## Selecting among crystals that contain copper by formation energy

Among 10 crystals that contain copper, one with a formation energy of -1.221 eV/atom, within 0.090 eV/atom, is wanted. Calculations with SevenNet-0 in SevenNet treat one candidate at a time.

We know the mean atomic mass of all candidates beforehand. It is given in the table.

| candidate | mean atomic mass (u) |
|---|---|
| LaYCu2O4 (C2/m) | 52.36 |
| CoNiCu (I4mm) | 60.39 |
| Na2CuSi2O6 (P2_1/c) | 23.79 |
| Zr4CuAg (C2/m) | 89.39 |
| MnCuS2 (R-3m) | 45.65 |
| Fe2Co3Cu3 (P-4m2) | 59.89 |
| TiAlCu (half-Heusler) | 46.13 |
| Ti2AlCuO6 (P4/mmm) | 28.23 |
| Ti3CrCu2S8 (R-3m) | 41.37 |
| BaCuAgO2 (C2/c) | 68.15 |

In earlier results for crystals that contain copper, the mean atomic mass and the formation energy mostly rise together, so a higher mean atomic mass points to a higher formation energy. This rule informs the choice.

A first calculation for LaYCu2O4 gives a formation energy of -2.378 eV/atom.

This is too low, so a crystal with a higher mean atomic mass comes next. It is BaCuAgO2, with a mean atomic mass of 68.15 u, and it gives -1.282 eV/atom.

The result falls within the tolerance around the target. This crystal is therefore the one looked for, found after two runs.